For Co2NiSi6 (P-3m1), the biaxial strain in the (11-20) plane giving a volume per atom of 13.077 Å³ within 0.030 Å³ is sought through MACE-MPA-0 calculations in MACE. The accessible settings are limited to -1.2, 0, +1.2 and +2.4 %.

A first calculation at +1.2 % returns 13.257 Å³.

Because stretching a crystal usually gives it more volume, a result that is too high points to −1.2 % as the next setting. This run gives 12.901 Å³.

A straight line through the last two runs reaches the target near 0.0 %. The nearest available setting, 0 %, gives 13.079 Å³.

This value is within the tolerance, and the search stops here after three runs.